Finding the biaxial strain in the (001) plane that gives AlB2N3 (I-4m2) a chosen strain normal to the plane

The question is which biaxial strain in the (001) plane brings the strain normal to the plane of AlB2N3 (I-4m2) to -1.35 %, within 0.10 %. Calculations with MACE-MPA-0+D3(BJ) in MACE answer it. The set of possible settings is limited to -1.6, -0.8, +0.8 and +1.6 %.

At -1.6 %, the first result is 1.28 %. So far the result is too high. Since a crystal that is stretched in a plane usually gets thinner across it, the next setting is -0.8 %. It gave 0.65 %. Fitting a straight line to the last two points puts the target at about +1.74 %. The run at +1.6 %, the nearest option, gives -1.29 %. This meets the target of -1.35 % within the tolerance. The search stops after three runs.